Adjusting biaxial strain in the (0001) plane to reach a set band gap for SnS2 (CdI2 type)

For SnS2 (CdI2 type), the biaxial strain in the (0001) plane that gives a band gap of 1.62 eV, within 0.03 eV, is sought here with TASK in GPAW. Before these calculations, all structures were relaxed with PBE+D3(BJ). Calculations can be carried out only at the following settings: -2.4, -1.2, 0, +1.2 and +2.4 %.

Starting at 0 %, the result is 1.96 eV. To find the direction, a second run is made at −2.4 %, because the first value is too high. The result is 2.15 eV. Since the last step went the wrong way, the next run is made at +2.4 % instead, giving 1.63 eV. This meets the target of 1.62 eV within the tolerance, and no further runs are needed after three runs.